We search 10 crystals that contain zinc for one with a band gap of 1.7 eV within 0.2 eV, calculating band gap with PBE in CP2K for one candidate at a time. The calculations used structures relaxed at the PBEsol level.

The following table lists the known mean atomic mass of each candidate.

<table>
<tr><th>candidate</th><th>mean atomic mass (u)</th></tr>
<tr><td>MgSc2ZnAl2O8 (Imm2)</td><td>26</td></tr>
<tr><td>ZnCrF6 (R-3)</td><td>29</td></tr>
<tr><td>Mn2ZnAl (P4/mmm)</td><td>51</td></tr>
<tr><td>ZnAl4Ag2Pd (Amm2)</td><td>62</td></tr>
<tr><td>Zn3SnO4 (P3m1)</td><td>47</td></tr>
<tr><td>Mg2Zn5O7 (Cm)</td><td>35</td></tr>
<tr><td>ZnGeN2 (Pna2_1)</td><td>42</td></tr>
<tr><td>MgSc3ZnAlO8 (R3m)</td><td>27</td></tr>
<tr><td>MnZnSe2 (P3m1)</td><td>70</td></tr>
<tr><td>HfZn2GeO6 (R3)</td><td>48</td></tr>
</table>

Earlier results for crystals that contain zinc show that a higher mean atomic mass mostly accompanies a smaller band gap. This trend guides the choice of candidates.

The search starts with MgSc2ZnAl2O8: 3.8 eV. Since the result is too high, the next candidate has a higher mean atomic mass. HfZn2GeO6, with 48 u, gives 3.1 eV. This is above the target, so the next candidate has a higher mean atomic mass: ZnAl4Ag2Pd, with a mean atomic mass of 62 u. It gives 0.0 eV. A straight line through the last two results places the target at a mean atomic mass of about 54 u. The closest remaining candidate is Mn2ZnAl (51 u), which gives 0.0 eV. We find no crystal that meets the criterion. The expected mean atomic mass lies between 48 u and 51 u, as inferred from the computed values and the rule used to select candidates. None of the candidates not yet computed has a mean atomic mass in that range. The closest computed value, 3.1 eV, belongs to HfZn2GeO6.